## Dependence of the density of LiF (rock salt) on biaxial strain in the (111) plane

For LiF (rock salt), the biaxial strain in the (111) plane was sought at which the density equalled 2.60 g/cm³ to within 0.01 g/cm³. The density was calculated with PBEsol using Quantum ESPRESSO. No settings other than -2, -1, 0, +1 and +2 % could be used for the runs.

The initial setting was -1 %, for which 2.72 g/cm³ was obtained. The current value was too high, and because stretching a crystal usually lowers its density, the search turned to the side this implied. At +1 % the result was 2.64 g/cm³. A linear estimate put the target at approximately +2.0 %. The closest setting that could be used was +2 %, where the result was 2.60 g/cm³. This met the target of 2.60 g/cm³ within the tolerance, and no further runs were made.